# The strain along [010] under uniaxial stress at which NiPd2PtSi4 (Pm) reaches a given volume per atom

The runs below search for the strain along [010] under uniaxial stress that gives NiPd2PtSi4 (Pm) a volume per atom of 14.315 Å³, allowing 0.006 Å³ either way. They were done with MACE-MPA-0 in MACE. The settings covered by the runs are 0, +0.75, +1.5 and +2.25 %. No other settings can be checked with this data.

At 0 %, the first calculation gives 14.236 Å³. We know that stretching a crystal usually gives it more volume. With the value so far too low, the next run is placed at +1.5 %. It gives 14.297 Å³.

The last two runs define a straight line that meets the target at about +1.94 %. The nearest setting available is +2.25 %, where the calculation gives 14.327 Å³. The results for +1.5 % and +2.25 % bracket the target of 14.315 Å³. These are neighbouring settings, and neither gives a result inside the tolerance. The best available is +2.25 %, which gives 14.327 Å³. Drawing a straight line between the two results, the target would be reached at about +1.95 %.